Calculations with PBEsol in VASP were used to find the biaxial strain in the (110) plane at which the volume per atom of In8As7P (I-42m) came to 28.03 Å³, to within 0.05 Å³. Runs were available for -0.75, 0, +0.75 and +1.5 %, and only for these.

The first run, at 0 %, gave 27.88 Å³. It is known that stretching a crystal usually gives it more volume. With the value too low, +0.75 % was chosen next and gave 28.14 Å³. The closest result was 28.14 Å³, obtained with +0.75 %. No setting fell within the tolerance: the neighbouring settings 0 % and +0.75 % gave results on either side of 28.03 Å³, and a straight line between them reached it at about +0.43 %.